We want to find the biaxial strain in the (001) plane at which Mn3Co3Pt2 (P4mm) has a strain normal to the plane of −3.0 %, to within 0.3 %. The calculations use r2SCAN in the unnamed plane-wave code. Calculations can be done at -2, -1, +1 and +2 % and at no other settings.

Our first calculation is at +1 %, and it gives −1.5 %. So far the result is too high. We know that a crystal that is stretched in a plane usually gets thinner across it. That points us to +2 %, and this run gives −3.1 %. That meets the target, so we stop after two runs. Between the runs, interpolation suggests −3.0 % is reached precisely at about +1.94 %.